**Pressure needed for a target shortest interatomic distance in WC (P-6m2)**

At which pressure does WC (P-6m2) have a shortest interatomic distance of 2.170 Å, within 0.003 Å? To be answered by PBE calculations in the unnamed plane-wave code. Runs are available only at -2, -1, 0, 0.9, 2.1, 4.5, 9, 15, 22.5 and 30 GPa.

Run 1, at -2 GPa: 2.211 Å. 0 GPa was chosen next because pressure usually brings the atoms closer together and the value so far is too high. It gives 2.207 Å. From a linear fit to the last two runs, target near 18.50 GPa. Closest setting 15 GPa gives 2.181 Å. A line through the last two results gives about 21.35 GPa. Nearest setting is 22.5 GPa, result 2.170 Å. That meets the tolerance. No further runs needed.

Table of runs, in the sequence in which they were carried out:

```
pressure (GPa)  shortest distance (Å)
-2                              2.211
0                               2.207
15                              2.181
22.5                            2.170
```